# On the strain along [100] under uniaxial stress needed for a given volume per atom in K2Hg3Ge2S8 (C2)

At which strain along [100] under uniaxial stress does the volume per atom of K2Hg3Ge2S8 (C2) reach 25.98 Å³, within 0.01 Å³? Calculations with PBEsol in VASP 6.6.1 answer this. Runs could be performed at -3, -1.5, 0, +1.5 and +3 % and at no other settings.

A first calculation at 0 % gives 25.80 Å³. The value so far was too low. Since stretching a crystal usually gives it more volume, the next run moved to +3 %, which gave 25.98 Å³. The result falls within the tolerance, which concluded the search.